The density of TaNbMo2S8 (P-6m2) is to be brought to 5.530 g/cm³, within 0.020 g/cm³, by choice of the pressure. Runs at several settings are calculated with r2SCAN+D3(BJ) in VASP 6.6.1. Only the settings 0, 1, 2 and 4 GPa can be used for the runs.

A first run at 0 GPa gives 5.362 g/cm³.

Because pressure raises the density, a value that is too low indicates on which side the next setting should lie. The setting 2 GPa was taken and yielded 5.563 g/cm³.

The results at 0 GPa and 2 GPa lie on either side of the target. A run at 1 GPa, in between, gives 5.471 g/cm³.

The search ends without a setting inside the tolerance. Of the two neighbouring settings 1 GPa and 2 GPa, whose results enclose the target of 5.530 g/cm³, the closer one is 2 GPa, at 5.563 g/cm³. Linear interpolation between them places 5.530 g/cm³ at about 1.6 GPa.